# A prescribed lattice parameter a for Na2AlBC2 (P-6m2) and the pressure required to reach it

It is asked at which pressure the lattice parameter a of Na2AlBC2 (P-6m2) reaches 3.120 Å, within 0.002 Å. The question is answered by calculations with PET-MAD-S 1.6 in UPET. The settings open to calculation are restricted to 0, 2, 4 and 6 GPa.

A value of 3.159 Å results from the first run, at 0 GPa. The value obtained so far is too high. Since pressure usually shortens the lattice parameters, the next run is made at 4 GPa, which gives 3.132 Å. From a straight line through the two most recent results, the target is expected at about 5.8 GPa. At 6 GPa, the closest setting available, 3.120 Å is obtained. The deviation from the target of 3.120 Å is within the tolerance, so the search stops here, after three runs in all.